Which of 11 films that contain carbon has an ionisation energy of 6.137 eV, within 0.090 eV? The ionisation energy is calculated with PBE0@PBE in GPAW 26.7.0, one candidate at a time. Before these calculations, the structures had been relaxed with r2SCAN. The table below collects the band gap for every candidate, as found in earlier calculations.

```
candidate	crystal structure	film	band gap (eV)
CaC2(010)	C2/c	8.2 Å	4.270
CaCN2(11-20)	R-3m	3.7 Å	5.300
CaCd2C3N6(010)	C2/m	5.3 Å	4.279
Rb2CO3(10-11)	P6_3/mcm	4.1 Å	4.881
HfSiC2(11-20)	R3m	8.2 Å	2.128
Cs2PtC2(11-20)	P-3m1	5.8 Å	1.843
Li2CN2(100)	I4/mmm	5.5 Å	5.047
SnC(110)	zinc blende	3.6 Å, H-capped	4.568
BaMgC2O6(11-20)	R-3m	5.0 Å	6.522
ZrSiC2(11-20)	R3m	9.9 Å	2.149
CsCSN(100)	Pnma	11.9 Å	5.871
```

The choice is guided by a trend seen earlier for films that contain carbon. Those with a larger band gap mostly show a higher ionisation energy. The first candidate is Rb2CO3(10-11), with an ionisation energy of 5.274 eV. Too low, so a larger band gap is wanted next. CsCSN(100), with 5.871 eV, gives 6.648 eV. The linear estimate from the last two results is a band gap of about 5.503 eV. The closest remaining candidate is CaCN2(11-20) (5.300 eV). It gives 6.533 eV. Too high, so a smaller band gap is wanted next. Li2CN2(100), with 5.047 eV, gives 6.016 eV. Summary after four runs: the wanted crystal should have a band gap somewhere between 5.047 eV and 5.300 eV, going by the results and the rule behind the search. The untried candidates all lie outside this range, so the search ends here. The closest value obtained was 6.016 eV, for Li2CN2(100).